## Finding the biaxial strain in the (001) plane that sets the strain normal to the plane of HfPt2SnSe8 (P2/m)

Target: a strain normal to the plane of 0.8 % for HfPt2SnSe8 (P2/m), within 0.2 %. Setting: biaxial strain in the (001) plane. Method: r2SCAN+rVV10 in VASP. Calculations are available only at -1.5, -0.75, +0.75 and +1.5 %.

A first run at +0.75 % yields -0.9 %. The current result is too low. It is known that a crystal that is stretched in a plane usually gets thinner across it. The search therefore moves to -0.75 %, which gives 0.9 %. The tolerance is met, and the search ends here. Interpolated, the setting for exactly 0.8 % is about -0.667 %.